Among 13 crystals of four elements, find one with an effective electron mass of 1.421 mₑ (tolerance 0.070 mₑ). Calculations: PBEsol in VASP 6.6.1, one candidate per run.

Each candidate's band gap, from earlier calculations:

| candidate | band gap (eV) |
|---|---|
| Mg6WSeO12 (R-3) | 2.8 |
| K3Cr2AgO8 (P-3m1) | 2.1 |
| MgZn4CdO6 (P3m1) | 0.3 |
| MgAg2SiTe4 (I-4) | 0.8 |
| ZnCd3Te2Se2 (Cmm2) | 0.5 |
| Sc2CuAgS4 (P222_1) | 1.3 |
| KYHg2Cl8 (Cm) | 1.9 |
| ScAl3Ga4N8 (Pm) | 2.7 |
| Y2AlInN4 (P3m1) | 1.1 |
| Ca2H3NO6 (P-62m) | 2.7 |
| Al2CuAgO4 (P-6m2) | 1.2 |
| AlGa4In3N8 (Pm) | 0.8 |
| TiSi4GeN8 (Pm) | 2.0 |

Earlier results for crystals of four elements show that a larger band gap mostly goes with a larger effective electron mass, which guides the choice here.

First up: ZnCd3Te2Se2, giving 0.053 mₑ. Fell short. Next, K3Cr2AgO8, whose band gap is larger at 2.1 eV, gives 2.483 mₑ. Linear estimate: the target sits at a band gap near 1.4 eV. Of the remaining candidates, Sc2CuAgS4 (1.3 eV) is closest, giving 0.898 mₑ. A straight line through the last two results puts the target at a band gap of about 1.6 eV. Closest among those left is KYHg2Cl8 (1.9 eV), which gives 0.859 mₑ. KYHg2Cl8 breaks the rule of thumb and moves away from the target. The band gap isn't everything. As the value fell short of the target, TiSi4GeN8, whose band gap is larger at 2.0 eV, was calculated next and gave 1.401 mₑ. So the answer is TiSi4GeN8, with 1.401 mₑ for a target of 1.421 mₑ, found in five runs.